A maximum instantaneous d-shell moment of 1.964 μB, within 0.070 μB, is sought among 11 crystals of space group I4/mmm. Candidates are calculated one after another with PBEsol+DMFT in w2dynamics 1.1.5 on the bands of Quantum ESPRESSO 7.5. Before the calculations, all structures were relaxed with PBEsol. DMFT describes the paramagnet at 600 K. The following table shows the maximum lasting d-shell moment for each candidate, taken from earlier calculations.

```
candidate   max. lasting moment of a d shell (μB)
MnCo5Pt2                                      3.3
Fe2CoPd                                       2.3
Gd2CuO4                                       0.2
Ti8Cr                                         0.3
Fe2CoNi                                       1.9
Al3Ni4                                        0.1
Al3Co4                                        0.7
Fe2CoPt                                       2.1
InCo4Sn2Sb                                    0.2
LaRu2Ge2                                      0.1
LaCo2Ge2                                      0.3
```

Among crystals of space group I4/mmm, a larger maximum lasting d-shell moment mostly goes with a larger maximum instantaneous d-shell moment, according to earlier results. The search made use of this. The first calculation, for Fe2CoNi, gives 2.392 μB. This exceeds the target. Ti8Cr is chosen next, since its maximum lasting d-shell moment of 0.3 μB is smaller. The result is 1.993 μB. This is the crystal that was looked for. No further crystals were checked.